Targeting a prescribed band gap of BaTiO3 (cubic perovskite) via the shear strain between [001] and [110]

At which shear strain between [001] and [110] does BaTiO3 (cubic perovskite) attain a band gap of 3.083 eV (tolerance 0.010 eV)? This is addressed with HSE06 calculations performed in VASP. Input structures were relaxed with r2SCAN in a separate step. Calculations are available only at the following settings: 0, +1.8, +3.6 and +5.4 %.

An initial run at 0 % gives 3.194 eV.

An extreme setting was tried first. Its result was too high, which leaves only the settings on one side of it. Of these, +3.6 % is run next and gives 3.079 eV.

This agrees with the target within the tolerance. The search ends after two runs.

Interpolating between the calculated points, 3.083 eV is reached at about +3.47 %.